### The effective electron mass of crystals that contain calcium and the search for a target value

Among 13 crystals that contain calcium, a crystal with an effective electron mass of 0.13 mₑ is sought, with a tolerance of 0.02 mₑ. Each candidate is calculated in turn, using PBEsol in SIESTA 5.4.2.

The table below lists the band gap for each candidate. The values come from earlier calculations.

```json
[
  {"candidate": "Ca2MgC3N6 (C2/m)", "band gap (eV)": 3.65},
  {"candidate": "CaLi2Nb2O7 (Cmcm)", "band gap (eV)": 1.91},
  {"candidate": "Ca2HfO4 (I4/mmm)", "band gap (eV)": 3.40},
  {"candidate": "Ba2CaWO6 (Fm-3m)", "band gap (eV)": 2.71},
  {"candidate": "CaHfSO2 (P4/mmm)", "band gap (eV)": 2.02},
  {"candidate": "K5SrCaP3 (I-4m2)", "band gap (eV)": 0.55},
  {"candidate": "CaZnCdO3 (P3m1)", "band gap (eV)": 0.64},
  {"candidate": "CaZrGa2O6 (R32)", "band gap (eV)": 3.36},
  {"candidate": "Ca3Mg3N4 (P2/m)", "band gap (eV)": 0.37},
  {"candidate": "BaCaZr2O6 (P4/mmm)", "band gap (eV)": 3.12},
  {"candidate": "Ca2PCl (R-3m)", "band gap (eV)": 1.43},
  {"candidate": "CaAlGaSe4 (I-4)", "band gap (eV)": 2.51},
  {"candidate": "SrCaSn2O6 (Fm-3m)", "band gap (eV)": 1.21}
]
```

For crystals that contain calcium, earlier results link band gap and effective electron mass. Those with a larger band gap mostly have a larger effective electron mass. This relation guides the choice.

The first calculation is for CaZnCdO3. It yields an effective electron mass of 0.21 mₑ.

Since the result is too high, Ca3Mg3N4 is chosen next for its smaller band gap of 0.37 eV. It yields 0.13 mₑ.

The target was 0.13 mₑ, and this result lies within the tolerance. This crystal is therefore the one that was sought.